The aim is to identify, among 11 crystals that contain tin, one whose shear modulus equals 71 GPa within 1 GPa. Each candidate is calculated separately in CP2K using optB88-vdW. The formation energy of each candidate is known from earlier calculations and is listed below.

```json
[
  {"candidate": "TaSnS4 (P2/m)", "formation energy (eV/atom)": -0.88},
  {"candidate": "GeSnN2 (R-3m)", "formation energy (eV/atom)": 0.51},
  {"candidate": "Hf2SnS6 (C2/m)", "formation energy (eV/atom)": -1.38},
  {"candidate": "SnPb3Te4 (Pm-3m)", "formation energy (eV/atom)": -0.41},
  {"candidate": "Sn3Se5S (P3m1)", "formation energy (eV/atom)": -0.32},
  {"candidate": "SnPbTeS (P4/mmm)", "formation energy (eV/atom)": -0.42},
  {"candidate": "CsSnICl2 (P4/mmm)", "formation energy (eV/atom)": -1.52},
  {"candidate": "CsSnI2Cl (P4/mmm)", "formation energy (eV/atom)": -1.40},
  {"candidate": "HfSn3SeS7 (Pm)", "formation energy (eV/atom)": -0.76},
  {"candidate": "Si2Ge3Sn (Imm2)", "formation energy (eV/atom)": 0.06},
  {"candidate": "GeSn2Te2Se (P-3m1)", "formation energy (eV/atom)": -0.29}
]
```

Among crystals that contain tin, earlier results indicate that a higher formation energy mostly goes with a higher shear modulus. The choice of candidates follows this trend.

The initial calculation, for SnPbTeS, returns 26 GPa. With the value too low, GeSnN2 is chosen next for its higher formation energy of 0.51 eV/atom. The calculation returns 71 GPa. The deviation from the target is within the tolerance, which identifies this crystal as the one sought.